### MgZnO2 (P-4m2): finding the biaxial strain in the (001) plane that gives a chosen mean nearest-neighbour distance

This section determines the biaxial strain in the (001) plane at which MgZnO2 (P-4m2) attains a mean nearest-neighbour distance of 1.971 Å, with a tolerance of 0.001 Å. All runs use rigid-ion Morse in LAMMPS. The settings open to calculation are -2, -1, 0, +1 and +2 %.

A first calculation at +1 % gives 1.973 Å. At this stage the value is too high. Because stretching a crystal usually moves its atoms apart, the search moves to −1 %. The result is 1.968 Å. The last two runs define a straight line. It meets the target at roughly +0.2 %, so the next run is at 0 %. The value is 1.971 Å. This meets the target of 1.971 Å within the tolerance. The search stops after three runs.

The table below lists all runs described above in the order in which they were made.

| strain (%) | mean nearest-neighbour distance (Å) |
|---|---|
| 1 | 1.973 |
| −1 | 1.968 |
| 0 | 1.971 |